### Exercise: screening crystals that contain gallium by volume per atom

Problem: among 9 crystals that contain gallium, find one with a volume per atom within 0.60 Å³ of 27.85 Å³. Method: LDA, in GPAW, calculating one candidate after another.

To guide the search, we use the mean atomic mass of each candidate, which is already available:

```
candidate  structure  mean atomic mass (u)
GaBi       CsCl type                   139
Ga2O3            R-3                    37
Ga3As2N        I-4m2                    62
SrGa2         P6/mmm                    76
GaInN2          R-3m                    53
GaInSe2       P6_3mc                    86
GaInTeSe         R3m                    98
ScGaO3      P6_3/mmc                    33
GaIn2AsP2       Imm2                    73
```

We can be guided by a trend seen before in crystals that contain gallium: those with a higher mean atomic mass mostly have a larger volume per atom.

We start with GaInN2. The calculation gives 10.70 Å³. This is too low, so we turn to a crystal with a higher mean atomic mass: GaInTeSe, with 98 u. It gives 28.14 Å³. Since this crystal meets the target, the search is finished after two runs.